**Crystals that contain rhodium screened by volume per atom**

The search covers 15 crystals that contain rhodium. Goal: a volume per atom of 14.4 Å³, within 0.2 Å³. Each candidate is run separately with PBEsol in VASP 6.6.1.

Each candidate comes with a known mean atomic mass, as follows:

| candidate | mean atomic mass (u) |
|---|---|
| ZnAl3Rh4 (Im-3m) | 69.7 |
| Ag3Rh (Cu3Au type) | 106.6 |
| LaRh3B2 (P6/mmm) | 78.2 |
| AlCo2Rh (R-3m) | 61.9 |
| Zr2Rh (I4/mcm) | 95.1 |
| CoRhRu2 (Pmm2) | 91.0 |
| Ta2Rh (I4/mcm) | 154.9 |
| MgAlRh2 (Heusler) | 64.3 |
| InFe2Rh3 (P-3m1) | 89.2 |
| TiNb3Al2Rh6 (P-3m1) | 83.2 |
| Al2RhRu (P2/m) | 64.5 |
| Lu2CoRhC2 (Pmmm) | 89.3 |
| Pt3Rh5 (I4/mmm) | 137.5 |
| Al3CoRh2 (P-3m1) | 57.6 |
| YRh3C (Pm-3m) | 81.9 |

For crystals that contain rhodium, a higher mean atomic mass has mostly come with a larger volume per atom in earlier results, and the choice uses this.

First up: ZnAl3Rh4. Result: 13.1 Å³. The last result is below the target, so the search moves to a higher mean atomic mass. InFe2Rh3, with 89.2 u, gives 14.1 Å³. The last two points suggest, on a straight line, a mean atomic mass of about 95.1 u. With 95.1 u, Zr2Rh is the closest remaining choice, giving 19.2 Å³. Joining the last two results by a straight line points to a mean atomic mass of roughly 89.5 u. Lu2CoRhC2 lies nearest with 89.3 u and yields 14.4 Å³. Done in four runs: this crystal is the one that was looked for.